The aim of this search is to identify, among 11 crystals that contain boron, one whose band gap equals 2.83 eV to within 0.08 eV. Each candidate was calculated individually with GPAW at the r2SCAN+D3(BJ) level. The crystal structures had previously been relaxed with PBE+D3(BJ).

The mean atomic mass of each candidate is already known and is listed below.

| candidate | mean atomic mass (u) |
|---|---|
| B2PN (P-6m2) | 16.65 |
| AlB3N4 (Pmm2) | 14.43 |
| Ga2B2PN3 (Pmm2) | 29.26 |
| Al3InB4N8 (Pmm2) | 21.94 |
| AlGa3B2N6 (P-6m2) | 28.48 |
| AlGa3B2P6 (P-6m2) | 36.97 |
| InBPN (P3m1) | 42.65 |
| AlBAsN (P-6m2) | 31.68 |
| AlBSbN (P-6m2) | 43.39 |
| B2PN (Pmm2) | 16.65 |
| Al2GaB3N6 (Cm) | 20.01 |

Previous results for crystals that contain boron show a general tendency for the band gap to be smaller when the mean atomic mass is higher, and candidates were chosen with this in mind.

Starting with AlBSbN, the calculated band gap is 0.15 eV. As the result falls short of the target, we turned to B2PN (P-6m2), whose mean atomic mass is lower (16.65 u). The calculated value is 0.58 eV. This is too low, so a crystal with a lower mean atomic mass was chosen next: AlB3N4, with a mean atomic mass of 14.43 u. It gives 2.88 eV. This crystal is therefore the one sought, and the search ends here.